### Search over pressure for a target lattice parameter a of Si (diamond)

Which pressure gives Si (diamond) a lattice parameter a of 5.443 Å, within 0.001 Å? Runs with PBE in CP2K 2026.2 settle it. You can run the calculation at 0, 0.5, 1 and 1.5 GPa, but at no other setting.

We start at 0 GPa and obtain 5.463 Å.

So far the result is too high, and pressure usually shortens the lattice parameters. The search therefore moves to 0.5 GPa and obtains 5.453 Å.

The linear estimate from the last two runs is about 1.00 GPa, so the next run is at 1 GPa, the closest available setting: 5.444 Å.

The result is close enough to 5.443 Å, and the search ends here.